I looked for a crystal among 14 sheets that contain scandium with an ionisation energy of 6.27 eV, within 0.07 eV, calculating the ionisation energy for one candidate at a time with PBE+D3(BJ) in VASP 6.6.1. From earlier calculations, I have the following values of mean nearest-neighbour distance for the candidates.

| candidate | form | mean nearest-neighbour distance (Å) |
|---|---|---|
| ScAgBr4 | single layer | 2.68 |
| Sc2Te2Se | single layer | 2.82 |
| ScAgP2S6 | single layer | 2.16 |
| ScInS3 | single layer | 2.51 |
| ScAsS3 | single layer | 2.39 |
| Sc2Te3 | 3 layers | 2.86 |
| Sc4Te3Se3 | single layer | 2.71 |
| ScSbTe2Se | single layer | 2.88 |
| ScGaS3 | single layer | 2.34 |
| ScSbTe3 | single layer | 2.93 |
| Sc2CdSe4 | parallel, Se over Se | 2.55 |
| ScCl3 | 3 layers | 2.49 |
| Sc2Sb2Te3S3 | single layer | 2.65 |
| ScBiS3 | single layer | 2.55 |

To choose among the candidates, I relied on earlier results for sheets that contain scandium: in these, the ionisation energy is mostly lower where the mean nearest-neighbour distance is larger.

Starting with ScSbTe3, I obtain 5.19 eV. Since the result falls short of the target, the next candidate has a smaller mean nearest-neighbour distance. I took Sc2Sb2Te3S3 (2.65 Å) and obtained 5.09 eV. Against the rule of thumb, Sc2Sb2Te3S3 moved the result away from the target. The mean nearest-neighbour distance evidently does not determine the outcome alone, and the search continued. Since the result falls short of the target, the next candidate has a smaller mean nearest-neighbour distance. I took ScGaS3 (2.34 Å) and obtained 6.84 eV. Drawing a straight line through the two most recent results gives a mean nearest-neighbour distance of roughly 2.44 Å. I therefore calculated ScAsS3 (2.39 Å), the nearest candidate left, and obtained 6.28 eV. With this result, the crystal meets the target value 6.27 eV, and no further candidates were needed.